Using AM05 in SIESTA, we calculate the electron affinity of 9 films that contain phosphorus one at a time until one lies within 0.06 eV of 5.06 eV. The geometries used here come from earlier relaxations with r2SCAN.

Earlier calculations give the band gap for every candidate. These values are collected in the following table.

```
candidate         crystal structure    film  band gap (eV)
Al2InPN2(11-20)                P3m1   6.9 Å           0.60
AlGa4P5(11-20)                  R3m   7.7 Å           1.25
Al4GaAsP4(11-20)                R3m   3.9 Å           2.17
OsP2(010)                      Pnnm  14.7 Å           0.54
Ga2InP3(10-10)               P6_3mc   6.8 Å           1.25
ZnSiAsP(010)                     Cc  11.6 Å           0.81
Ca2PI(11-20)                   R-3m  12.9 Å           1.55
BaZn2P2(100)                 I4/mmm   7.9 Å           0.33
BP(110)                 zinc blende  16.0 Å           0.30
```

Among films that contain phosphorus, a larger band gap has mostly gone with a smaller electron affinity in earlier results. The search uses this to choose candidates.

First we calculate Ca2PI(11-20): the electron affinity is 1.83 eV. We need a higher value and therefore a smaller band gap. The next candidate, BP(110) (0.30 eV), yields 5.07 eV. This crystal meets the target of 5.06 eV, and the search stops here.